Task: find the share of Bi replaced by Y at which BiCl3 (ReO3 type) has a band gap of 4.55 eV, give or take 0.10 eV. Each run uses r2SCAN in VASP. Only a fixed set of settings is allowed: 0, 25, 50, 75 and 100 %.

To begin, we take 0 %. This yields 1.50 eV.
The first setting was the outermost one available. Its value was too low. So the remaining choices all lie on one side. We try 50 % next and obtain 2.92 eV.
Right direction, too small a step. The next run is at 75 %, further on, and gives 4.27 eV.
Closer, but not there yet. Going further, to 100 %, gives 4.54 eV.
This meets the target of 4.55 eV. We stop here.

For reference, the runs are set out below in the order in which they were done.

| share replaced (%) | band gap (eV) |
|---|---|
| 0 | 1.50 |
| 50 | 2.92 |
| 75 | 4.27 |
| 100 | 4.54 |